### The density of crystals that contain ruthenium and the selection of a candidate

The question here is which of 12 crystals that contain ruthenium has a density of 14.306 g/cm³, within 0.200 g/cm³. The density is calculated for one candidate at a time with PET-OMat-S in UPET.

Already known for all candidates, the mean atomic mass is collected in the table below.

```
candidate           mean atomic mass (u)
HfTiRuN3 (P3m1)                       62
PtIrRuMo3 (Amm2)                     129
Pd3Pt2RuSi3 (Pm)                      99
NbV2RuO8 (C2/m)                       35
FeCo3Ni3Ru (P-4m2)                    64
Co2RuSi3 (P4/mmm)                     51
PdRuSi4 (P4/mmm)                      53
CoRu3 (R-3m)                          91
Al6NiPt2Ru3 (Cmmm)                    76
Ca2TiRuO6 (P4/mmm)                    33
Ru8Ge2BP (I4mm)                       83
Al4NiRhRu2 (R-3m)                     59
```

Among crystals that contain ruthenium, a higher mean atomic mass has mostly gone with a higher density in earlier results, and the choice of candidates follows this.

With HfTiRuN3 as the first candidate, the result is 9.816 g/cm³.

To bring the value up, the next candidate is Pd3Pt2RuSi3, whose mean atomic mass is higher at 99 u. The result is 11.285 g/cm³.

Since the value is too low, a crystal with a higher mean atomic mass is chosen next. This is PtIrRuMo3, with 129 u, and it gives 14.271 g/cm³.

The tolerance is satisfied, which identifies this crystal as the one the search was looking for.